## Pressure needed for a target elastic constant C11 of BN (wurtzite)

Aim: find the pressure at which the elastic constant C11 of BN (wurtzite) reaches 963.27 GPa, within 3.00 GPa. Calculations with PBEsol in Quantum ESPRESSO answer this. Only the settings 0, 2.5, 5, 7.5 and 10 GPa can be computed.

Run 1 is at 0 GPa. It gives 948.81 GPa. Run 1 was at an end of the available range. The value was too low. The search continues on the one remaining side. Setting 2.5 GPa gives 964.91 GPa.

The result is close enough to the target. No further run is needed. Exactly 963.27 GPa lies at about 2.25 GPa, interpolated between the runs.